Screening crystals that contain tungsten for a chosen value of the mean nearest-neighbour distance

Calculations with rev-vdW-DF2 in Quantum ESPRESSO 7.5 are used, one candidate at a time, to find which of 17 crystals that contain tungsten has a mean nearest-neighbour distance of 2.73 Å to within 0.01 Å. Already known for all candidates, the mean atomic mass is collected in the table below.

| candidate | structure | mean atomic mass (u) |
|---|---|---|
| PtWTe2Se2 | P3m1 | 132 |
| WMoTe2S2 | Cm | 100 |
| WMo3Te2S6 | Imm2 | 77 |
| ReWTe4 | P-6m2 | 147 |
| PtWTe2S2 | P3m1 | 116 |
| ZrWSnSe6 | P3m1 | 96 |
| W2SeS3 | Pm | 90 |
| W2SbP2 | P6_3/mmc | 110 |
| WMoTe4 | Cm | 132 |
| TiWSe4 | P-6m2 | 91 |
| WMoTeSe3 | P3m1 | 107 |
| WMo3Te2Se6 | P3m1 | 100 |
| W3MoTe4Se4 | P3m1 | 123 |
| WSeS | P-3m1 | 98 |
| W2Te3Se | P-6m2 | 138 |
| WGeO4 | P4/mmm | 53 |
| NbAlW | P-6m2 | 101 |

As earlier results for crystals that contain tungsten show, those with a higher mean atomic mass tend to have a larger mean nearest-neighbour distance, which serves as a guide in choosing candidates.

First, WMo3Te2Se6 is calculated, giving a mean nearest-neighbour distance of 2.58 Å. The result is too low, so the next candidate should have a higher mean atomic mass: W3MoTe4Se4, at 123 u, which gives 2.63 Å. To bring the value up, the next candidate is W2Te3Se, whose mean atomic mass is higher at 138 u. The result is 2.67 Å. Too low a result points to a higher mean atomic mass, and ReWTe4, at 147 u, is calculated next, yielding 2.73 Å. Since the result is close enough to the target of 2.73 Å, this is the crystal sought, found after four runs.